The aim is to find the strain along [111] under uniaxial stress that brings the minimum optical phonon frequency of InP (zinc blende) to 288 cm⁻¹ within 1 cm⁻¹, using PBEsol calculations performed in VASP 6.6.1. The available runs are restricted to the settings -2, -1, +1 and +2 %.

The first run, at -1 %, gives 297 cm⁻¹. As the value is too high and its dependence on the setting is not yet known, the next run is placed at -2 %. It gives 298 cm⁻¹.

Since the last step increased the distance to the target, the setting is changed to +1 %, on the opposite side. The result is 292 cm⁻¹. The last two results, joined by a straight line, reach the target at roughly +3.0 %. At +2 %, the nearest available setting, the result is 288 cm⁻¹. With this result the target of 288 cm⁻¹ is met within the tolerance, and the search ends.